Calculations with HSE06@PBE in GPAW were used to find the biaxial strain in the (001) plane at which Si2GeN4 (P2_1/m) attains a band gap of 5.160 eV, within 0.020 eV. Prior to these calculations, the structures were relaxed with LDA. Only the values -1, 0, +1 and +2 % can be sampled in the calculations.

At 0 %, the first calculation yielded 5.433 eV.

As the value was too high and the direction of change was not yet known, a second run was made at +2 %. It gave 5.154 eV.

This result is within the tolerance, so the search was concluded.